## On the thickness of a film with (10-10) faces needed for a given work function in Mg5In (P-62m)

To find the thickness of a film with (10-10) faces that brings the work function of Mg5In (P-62m) to 3.503 eV within 0.010 eV, runs with r2SCAN in VASP 6.6.1 are made at several settings. Before these calculations, the structures were relaxed with another method, PBEsol. Runs could be performed at 4.8, 9.6, 14.4 and 19.2 Å and at no other settings.

The first run, at 9.6 Å, gives 3.574 eV. With the result too high and no direction yet known, a second run is made at 14.4 Å, giving 3.505 eV. That result is within the tolerance, and no further runs were needed.